Here the search is over 8 crystals that contain cobalt for a longitudinal speed of sound of 6.919 km/s, allowing 0.040 km/s. The calculations are done one at a time with optB88-vdW in VASP. Each candidate's mean atomic mass is known beforehand and shown below.

| candidate | structure | mean atomic mass (u) |
|---|---|---|
| Al2CoPt | Heusler | 77.0 |
| Al3Co2 | P-3m1 | 39.8 |
| AlCo | CsCl type | 43.0 |
| Al3Co | Cu3Au type | 35.0 |
| FeCo3 | Cu3Au type | 58.2 |
| Al2Co | antifluorite | 37.6 |
| Co3W | Cu3Au type | 90.2 |
| Al2CoNi | Heusler | 42.9 |

Among crystals that contain cobalt, the earlier results show a trend: a higher mean atomic mass mostly comes with a lower longitudinal speed of sound. This tells us where to look. The first candidate is Al2Co, with a longitudinal speed of sound of 6.632 km/s. Too low, so the next choice is Al3Co, whose mean atomic mass is lower at 35.0 u. The result is 6.901 km/s. This crystal matches the target within tolerance, which ends the search.